Here the question is which of 8 crystals that contain germanium reaches a band gap of 0.682 eV within 0.050 eV, answered by calculating one candidate at a time with PBE in GPAW. For every crystal, the structure entering these calculations had first been relaxed with PBEsol.

The table that follows gives the mean atomic mass of each candidate, known in advance.

\begin{tabular}{lrr}
\hline
candidate & structure & mean atomic mass (u) \\
\hline
Ni3PtSi2Ge2 & Pm & 72 \\
NbInGe2O6 & P4/mmm & 45 \\
Ge3Sn3N8 & R3 & 49 \\
BaLi2GeSe4 & I-42m & 67 \\
Fe6Si3Ge2Sn & P3m1 & 57 \\
RhGe & Pnma & 88 \\
SiGeO4 & P321 & 27 \\
Cs2GeSnBr6 & P4/m & 94 \\
\hline
\end{tabular}

In earlier results for crystals that contain germanium, a higher mean atomic mass usually came with a smaller band gap. Candidates were selected with this in mind.

To begin, Fe6Si3Ge2Sn is taken, giving a band gap of 0.000 eV.

Since the value falls short, a candidate with a lower mean atomic mass comes next. That is Ge3Sn3N8 (49 u), which gives 0.729 eV.

This matches 0.682 eV within the tolerance, and the search ends with this crystal.